I searched for the pressure at which the calculated lattice parameter a of BaSrTi2O6 (Pm) equals 3.96 Å within 0.01 Å. All runs used PBE in Quantum ESPRESSO 7.5. Only a fixed set of settings could be run, namely 0, 2, 4 and 6 GPa.

The starting point was 0 GPa, where the value came out as 4.04 Å. The last result was too high, and because pressure usually shortens the lattice parameters, the following run used 4 GPa. It returned 3.98 Å.

According to a linear estimate, the target lies at about 5.3 GPa. The run at 6 GPa, as close to this as the settings allow, gave 3.96 Å. The result meets the target of 3.96 Å within the tolerance, which ended the search after three runs.